Using PET-MAD-S 1.6 in UPET, I calculate the transverse speed of sound of 13 crystals of the CsCl type one by one until one comes to 3.9 km/s, within 0.1 km/s.

The table below lists the mean nearest-neighbour distance of each candidate, taken from earlier calculations.

```
candidate	mean nearest-neighbour distance (Å)
GaRu	2.5965
CaPd	3.0317
LuAu	3.0253
LaAg	3.2873
RuSi	2.5237
WMo	2.7441
ThBi	3.4147
MgAg	2.8581
MgAu	2.8393
YZn	3.0902
HfOs	2.8105
TlI	3.6866
YHg	3.2180
```

In earlier results for crystals of the CsCl type, the mean nearest-neighbour distance and the transverse speed of sound mostly move in opposite directions: a larger mean nearest-neighbour distance usually means a lower transverse speed of sound. I let this guide the search. I start with GaRu. The calculation gives 2.7 km/s. I need a higher value, so I go to a crystal with a smaller mean nearest-neighbour distance. For RuSi, with 2.5237 Å, I get 3.9 km/s. This is the crystal I was after, which ends the search.